This search looks for the biaxial strain in the (001) plane that brings the volume per atom of GaP (zinc blende) to 20.54 Å³ (tolerance 0.05 Å³). Calculations use PBE+D3(BJ) in Quantum ESPRESSO 7.5. The available settings are limited to -1.5, 0, +1.5 and +3 %, and the answer must be sought among these.

We started at 0 % and got 20.23 Å³. With the value too low and knowing that stretching a crystal usually gives it more volume, we step over to +3 %. That run gives 20.87 Å³. Going by a linear estimate, about +1.5 %. The nearest setting is +1.5 %, giving 20.56 Å³. +1.5 % does it, with 20.56 Å³. That is three runs in total.